# Screening crystals of space group F-43m for a target Debye temperature

One candidate at a time, the Debye temperature is calculated with PBEsol in the unnamed plane-wave code until one of 11 crystals of space group F-43m gives 347 K within 8 K. The table gives the known mean atomic mass of each candidate.

```
candidate   mean atomic mass (u)
TiMnIrGe                    91.9
BaSrZrTiO6                  46.0
MnAlFeAu                    83.7
MnCoRuSi                    60.8
TiAlIrW                    112.7
TiAlCuRh                    60.3
MnCoOsSi                    83.0
ZrMnIrGe                   102.8
HfMnIrGe                   124.6
TaWMo2                     139.2
MgIn4HgS8                   67.2
```

The choice of candidate relies on earlier results for crystals of space group F-43m, in which a higher mean atomic mass mostly came with a lower Debye temperature.

Starting with TiMnIrGe, the Debye temperature comes out as 430 K. Since the value is above the target, HfMnIrGe follows, with its higher mean atomic mass of 124.6 u. It gives 320 K. A straight line through the last two results puts the target at a mean atomic mass of about 116.6 u. Nearest among those left: TiAlIrW (112.7 u), giving 351 K. The target was 347 K, and this crystal meets it. Search stopped after three runs.